Which strain along [100] under uniaxial stress gives Cu2HgGeS4 (I-42m) a transverse strain of -0.37 %, within 0.08 %? Runs with r2SCAN in the unnamed plane-wave code settle it. The available settings are -2, -1, +1 and +2 %, and no others can be run.

Starting at +2 % gives -0.79 %. So far the result is too low. Because a crystal that is stretched in one direction usually shrinks across it, the search moves to +1 %, which gives -0.40 %. That result is close enough to -0.37 %. The search stops after two runs.